# The effective electron mass of crystals of four elements: a targeted search

The question addressed here is which of 11 crystals of four elements reaches an effective electron mass of 0.256 mₑ, allowing a deviation of 0.030 mₑ. Candidates were calculated singly with PBEsol in VASP 6.6.1.

The band gap of each candidate is known from earlier calculations and is listed in the table below.

| candidate | band gap (eV) |
|---|---|
| Ba2PbAs2O8 (P1) | 3.46 |
| KLaC2O6 (Pmn2_1) | 3.85 |
| ZnBe2Cd3O6 (P1) | 0.68 |
| Ca2ZrTiO6 (P4mm) | 2.95 |
| MgCd4Te3Se2 (I-4m2) | 0.71 |
| BaSrHf2O6 (Imm2) | 3.86 |
| MgZn2SeS2 (Imm2) | 2.00 |
| MgZn3Se2S2 (P3m1) | 1.48 |
| YSc2GaN4 (I-4m2) | 0.52 |
| TaCu3Te3Se (R3m) | 1.00 |
| CsPH2O4 (P2_1/m) | 5.31 |

Earlier results for crystals of four elements show that those with a larger band gap mostly have a larger effective electron mass. This tendency guides the choice of the next candidate.

Starting with TaCu3Te3Se, the result is 0.946 mₑ. The value lies above the target. YSc2GaN4, whose band gap is smaller at 0.52 eV, is therefore calculated next and gives 0.247 mₑ. This is the crystal that was looked for, and the search concludes after two runs.